Searching crystals of three elements for a target minimum direct gap

We calculate the minimum direct gap of 14 crystals of three elements with r2SCAN in GPAW, one candidate at a time, until one comes within 0.20 eV of 1.83 eV. We started from structures that had been relaxed with PBEsol.

Each candidate's mean atomic mass is available from the outset and is listed below.

| candidate | structure | mean atomic mass (u) |
|---|---|---|
| SiGeO4 | Cmmm | 27.45 |
| SnSiO4 | F-43m | 35.13 |
| Na2TiCl6 | Fm-3m | 34.06 |
| GeSnO3 | cubic perovskite | 47.87 |
| HfSiC2 | R3m | 57.65 |
| SnSiO4 | I4_1/amd | 35.13 |
| Li2AgSb | F-43m | 60.88 |
| MgSiN2 | I-42d | 20.10 |
| PbTiO3 | Amm2 | 60.61 |
| RbZnF3 | cubic perovskite | 41.57 |
| Al2InP3 | I-4m2 | 43.62 |
| LiCdF3 | cubic perovskite | 35.27 |
| TiWO5 | Pmc2_1 | 44.53 |
| GeSnTe2 | Cm | 111.63 |

For crystals of three elements, earlier calculations suggest that as mean atomic mass rises, minimum direct gap tends to fall. The choice of the next candidate follows this trend.

1. The first candidate is RbZnF3, and its minimum direct gap comes out at 6.23 eV.
2. Above target. Going to a higher mean atomic mass, we calculate GeSnTe2 (111.63 u) and get 0.36 eV.
3. We need to go up, so we try Li2AgSb, whose mean atomic mass of 60.88 u is lower. The calculation gives 0.77 eV.
4. Too low, so we pick a candidate with a lower mean atomic mass. GeSnO3 has 47.87 u and gives 2.73 eV.
5. From the last two results, a linear estimate gives a mean atomic mass of about 53.84 u. HfSiC2, at 57.65 u, is the closest remaining candidate, and the calculation gives 1.57 eV.

This is where the search stops. Judging by the results and the guiding rule, a matching crystal would have a mean atomic mass somewhere between 47.87 u and 57.65 u. Among the candidates not yet tried, none lies there. The closest result so far is 1.57 eV, for HfSiC2.